# Picking out one of the crystals that contain indium by its bulk modulus

The question is which of 14 crystals that contain indium reaches a bulk modulus of 49 GPa, give or take 6 GPa. Each candidate gets its own SevenNet-l3i5 calculation in SevenNet. For each candidate, the mean nearest-neighbour distance is already known from earlier calculations, as shown in the table.

```
candidate    structure  mean nearest-neighbour distance (Å)
InSe         rock salt                                 2.97
GaInN2           P-4m2                                 2.04
AlGa4InSb6        P3m1                                 2.71
In3AsN2           P3m1                                 2.27
AlGaIn2O4        P-3m1                                 2.07
MgGaInS4           R3m                                 2.47
Mg3In2O5F2      I4/mmm                                 2.08
Sc2AlGaInN5       C2/m                                 2.17
Sc2Al2InN5        C2/m                                 2.10
ZnIn2S4            I-4                                 2.41
AlGaIn2Sb4         R3m                                 2.75
GaInAsN            R3m                                 2.16
LaInAu2O4         C2/m                                 2.11
ScInSiGeO7          P1                                 1.77
```

Looking at earlier results for crystals that contain indium, we see that a larger mean nearest-neighbour distance usually comes with a lower bulk modulus. That tells us where to look.

We begin with Sc2Al2InN5 and get a bulk modulus of 186 GPa. The value being too high, the search turns to InSe, which has a larger mean nearest-neighbour distance (2.97 Å). Its calculated value is 47 GPa. That matches the target of 49 GPa within the tolerance, so this crystal is the one we wanted.